**GaBPN (P3m1): locating a target transverse speed of sound as a function of biaxial strain in the (0001) plane**

A target transverse speed of sound of 5.161 km/s for GaBPN (P3m1), within 0.006 km/s, is approached by varying the biaxial strain in the (0001) plane, with each run computed using PBEsol in Quantum ESPRESSO. Runs could be performed at -3, -1.5, 0, +1.5 and +3 % only.

An initial run at +3 % yields 5.103 km/s.

The value from the first run at an extreme setting was found to be too low, which left settings on one side only. 0 % was taken next and gave 5.177 km/s.

Since the target lies between the results at 0 % and +3 %, a run at +1.5 % is performed next, yielding 5.148 km/s.

No setting meets the tolerance. The neighbouring settings 0 % and +1.5 % give results either side of the target of 5.161 km/s, but neither lies close enough. The nearer is +1.5 %, with 5.148 km/s, and a straight line between the two results reaches 5.161 km/s at about +0.8 %.

The calculations described above are collected below, ordered as they were performed.

```
strain (%)  transverse speed of sound (km/s)
3                                      5.103
0                                      5.177
1.5                                    5.148
```